**Thickness of a film with (001) faces as a control parameter for the minimum direct gap of TiO2 (I4_1/amd)**

For TiO2 (I4_1/amd), the thickness of a film with (001) faces is sought at which the minimum direct gap comes to 1.812 eV, with a tolerance of 0.009 eV. The runs are BLYP calculations performed in SIESTA 5.4.2. The calculations were performed on structures relaxed beforehand with PBEsol. Calculations can be carried out only at 4.8, 7.2, 9.6 and 12 Å.

At 7.2 Å, the first calculation yields 1.921 eV. The value exceeds the target. Since one run does not indicate the direction of change, a second calculation is made at 4.8 Å. It gives 2.203 eV.

As the previous step increased the distance from the target, the next run is made at 9.6 Å, on the opposite side, with the result 1.835 eV. The last step was in the correct direction but too small. A further step to 12 Å yields 1.812 eV. The target, 1.812 eV, is thus reached within the tolerance after four runs.

All runs discussed in this section are summarised in the table below, in the order of execution.

```
thickness (Å)  minimum direct gap (eV)
7.2                              1.921
4.8                              2.203
9.6                              1.835
12                               1.812
```